We sought the biaxial strain in the (001) plane at which the density of states near the Fermi level of ZrHfNi2Si4 (Pm) reaches 0.306 states/eV per atom, within 0.004 states/eV per atom, using PBE calculations in GPAW 26.7.0. The crystal structures used in these calculations had previously been relaxed at the LDA level. Runs can be carried out only at -3, -1.5, 0, +1.5 and +3 %, with no intermediate settings.

At 0 %, the initial run returns 0.272 states/eV per atom.

With the value below the target and only one point available, we added a run at +1.5 %, which yields 0.304 states/eV per atom.

With this result inside the tolerance, the search stops, having taken two runs in total.